## The lattice parameter c of NbB2 (P6/mmm) as a function of pressure: work so far

The question for NbB2 (P6/mmm) is at which pressure its lattice parameter c reaches 3.309 Å, within 0.001 Å. We answer it with PBE calculations in GPAW. The calculations can be done at 0, 2, 4 and 6 GPa and at no other settings.

The first run, at 0 GPa, gives 3.317 Å. Our current value was too high. Physics helps here: pressure usually shortens the lattice parameters. That fixes the side of the next setting, 2 GPa, and the run there gave 3.308 Å. This lies close enough to the target value of 3.309 Å, so no further runs are needed. For exactly 3.309 Å, interpolation between the runs gives a setting of about 1.78 GPa.